Among 13 crystals of two elements, one with a maximum zone-centre phonon frequency without LO shift of 655.68 cm⁻¹ is wanted. Results within 10.00 cm⁻¹ count as a match. The maximum zone-centre phonon frequency without LO shift comes from AM05 calculations in SIESTA, done for one candidate after another. Earlier calculations provide the mean nearest-neighbour distance of all candidates. These values are listed below.

\begin{tabular}{lrr}
\hline
candidate & structure & mean nearest-neighbour distance (Å) \\
\hline
SiSn & P-3m1 & 2.54 \\
InAs & zinc blende & 2.66 \\
Cu3Au & Cu3Au type & 2.62 \\
NiSb & NiAs type & 2.57 \\
NbCo3 & Cu3Au type & 2.54 \\
InP & wurtzite & 2.56 \\
NaCd3 & Cu3Au type & 3.14 \\
SrLa & WC type & 3.88 \\
Cu2O & Pn-3m & 1.83 \\
NiSi2 & fluorite & 2.33 \\
BaAl4 & I4/mmm & 2.83 \\
RuSi2 & fluorite & 2.44 \\
GePb & zinc blende & 2.77 \\
\hline
\end{tabular}

We use a trend to guide the search. For crystals of two elements, earlier results link a larger mean nearest-neighbour distance to a lower maximum zone-centre phonon frequency without LO shift in most cases.

The first crystal to be calculated is NiSi2. It gives 344.45 cm⁻¹.

The value lies below the target. A crystal with a smaller mean nearest-neighbour distance is therefore next. This is Cu2O, at 1.83 Å. The result is 648.90 cm⁻¹.

This crystal meets the target. No further candidates need to be checked.